### Search over strain along [001] under uniaxial stress for the transverse strain of CaTe (rock salt)

This search looks for the strain along [001] under uniaxial stress at which the transverse strain of CaTe (rock salt) comes to 0.25 %, to within 0.03 %. WC calculations, run in Quantum ESPRESSO. Runs are possible only at -2, -1, +1 and +2 %.

First run at -1 % gives 0.13 %. Current result: too low. Because a crystal that is stretched in one direction usually shrinks across it, -2 % is the setting to try next. The run gives 0.26 %.

The target is met within tolerance after two runs. No further runs. For exactly 0.25 %, interpolation gives about -1.92 %.